Which strain along [100] under uniaxial stress gives Zr3HfN4 (C2/m) the mean nearest-neighbour distance we want

Here's the question. At what strain along [100] under uniaxial stress does the mean nearest-neighbour distance of Zr3HfN4 (C2/m) reach 2.258 Å, within 0.001 Å? We answer it with r2SCAN calculations in VASP. Runs are possible at -1.5, -0.75, 0, +0.75 and +1.5 %. That's the full list.

We start at 0 %. That gives 2.256 Å. So far the value is too low. We know that stretching a crystal usually moves its atoms apart. So the next setting is +1.5 %. It gives 2.261 Å. Draw a straight line through the last two runs. It hits the target at about +0.60 %. The nearest setting we can use is +0.75 %. There we get 2.258 Å. This one is within the tolerance. So we are finished. It took three runs.